For W (bcc), which thickness of a film with (001) faces gives a mean nearest-neighbour distance of 2.7258 Å, to within 0.0010 Å? Calculations with MACE-MPA-0, run in MACE, will tell us. Calculations are possible at 6.4, 11.1, 15.9 and 20.7 Å, but not at any setting in between.

Starting at 20.7 Å, we obtain 2.7311 Å. At the extreme setting the value is too high. With no setting further out to try, the search has to continue on the opposite side, and 11.1 Å is the next candidate. Its result is 2.7192 Å. The target lies between the results at 11.1 Å and 20.7 Å, so the next run is at 15.9 Å, between the two. It gives 2.7261 Å. This meets the target: at 15.9 Å, the result is 2.7261 Å. The search took three runs.